Which of 12 crystals of space group R-3m that contain cadmium has a maximum zone-centre phonon frequency without LO shift of 274.07 cm⁻¹, within 20.00 cm⁻¹? We calculate the maximum zone-centre phonon frequency without LO shift for one candidate at a time with SevenNet-0 in SevenNet. The table below gives the mean nearest-neighbour distance for each candidate, as obtained in earlier calculations.

| candidate | mean nearest-neighbour distance (Å) |
|---|---|
| Al4Cd | 2.85 |
| CdSnF4 | 2.41 |
| ZnCd4O5 | 2.33 |
| Mg2ZnCdO4 | 2.18 |
| Ba4MgCdSn2 | 3.65 |
| Ba4CdHgSn2 | 3.65 |
| CaLi4CdGe2 | 2.72 |
| Ba4TlCdSn2 | 3.69 |
| CdPtF6 | 2.02 |
| CaLi4CdSn2 | 2.84 |
| Ba4ZnCdSn2 | 3.61 |
| CaLi4CdSi2 | 2.69 |

For crystals of space group R-3m that contain cadmium, earlier results suggest that the maximum zone-centre phonon frequency without LO shift is mostly lower where the mean nearest-neighbour distance is larger. We let this guide the search. We start with ZnCd4O5, which gives 425.68 cm⁻¹. To bring the result down, we choose CaLi4CdSn2, whose mean nearest-neighbour distance is larger at 2.84 Å. The calculation gives 313.33 cm⁻¹. Drawing a straight line through the last two points, we expect the target at a mean nearest-neighbour distance of roughly 3.02 Å. Al4Cd, with 2.85 Å, is nearest among those left. Its result is 261.90 cm⁻¹. So this is the crystal in question, and no further candidates need to be checked.